Using LDA in SIESTA 5.4.2, we look for the share of Te replaced by Se that brings the density of CdTe (zinc blende) to 5.91 g/cm³, within 0.01 g/cm³. Here the calculation accepts only a few settings, namely 0, 25, 50, 75 and 100 %.

We begin at 50 %, which gives 6.04 g/cm³. The result is above the target. To find the direction, we run at 75 % as well, and obtain 5.98 g/cm³. The direction is right and the step too short, so we continue to 100 % and obtain 5.91 g/cm³. That value lies close enough to the target, 5.91 g/cm³, and we stop after three runs.

Here are all the runs from this section, in the order we carried them out.

```
share replaced (%)  density (g/cm³)
50                             6.04
75                             5.98
100                            5.91
```